## A search among crystals of space group I4_1md for a prescribed formation energy

The question addressed here is which of 11 crystals of space group I4_1md has a formation energy of −1.311 eV/atom, within 0.100 eV/atom. The formation energy is calculated with PBEsol in Quantum ESPRESSO 7.5, one candidate at a time.

Values of the mean nearest-neighbour distance, known from earlier calculations, are tabulated below for all candidates.

| candidate | mean nearest-neighbour distance (Å) |
|---|---|
| InIrO4 | 1.956 |
| LaAlGe | 2.725 |
| TaAlS4 | 2.361 |
| HfNbCN | 2.211 |
| TaAlO4 | 1.903 |
| LaAlPb | 2.909 |
| MoAs | 2.536 |
| ScTaO4 | 1.974 |
| TaN | 2.205 |
| TaAlSe4 | 2.500 |
| RuWO4 | 1.933 |

Within crystals of space group I4_1md, earlier results show a higher formation energy mostly accompanying a larger mean nearest-neighbour distance, which guides the selection. Starting with TaAlS4, the calculation gives a formation energy of −0.881 eV/atom. This is too high, so a crystal with a smaller mean nearest-neighbour distance is taken next: HfNbCN, whose mean nearest-neighbour distance is 2.211 Å. It gives −1.249 eV/atom. This crystal is therefore the one sought, and the search ends.